## Cd3Se2S (Cmc2_1): choice of share of Cd replaced by Mg for a target lattice parameter c

At what share of Cd replaced by Mg does the lattice parameter c of Cd3Se2S (Cmc2_1) reach 6.77 Å, within 0.01 Å? Calculations with PBEsol in VASP answer this. The settings that can be computed are 0, 33.3, 66.7, 83.3 and 100 %.

First run: 6.65 Å at 100 %.

The first run sat at the edge of the available settings. It came out too low. Settings on only one side are left to try. The run with 66.7 % gives 6.77 Å.

The result meets the target within the tolerance. No further runs are needed.